Which pressure brings the minimum direct gap of CaF2 (fluorite) to 10.70 eV, within 0.04 eV, was established by successive HSE06@PBE calculations with GPAW. All calculations start from geometries that had been relaxed with PBEsol. Calculations are available only at 0, 4, 8 and 16 GPa, so the search is confined to these settings.

The first calculation, at 0 GPa, gives 9.80 eV. With the first run placed at one end of the range of settings and its result too low, the remaining candidates all lay on one side, and the following run, at 4 GPa, gave 10.08 eV. From the last two runs, a linear estimate puts the target at roughly 12.9 GPa. The closest setting that can be used is 16 GPa, where the value is 10.69 eV. This lies within the tolerance, and the search ended there.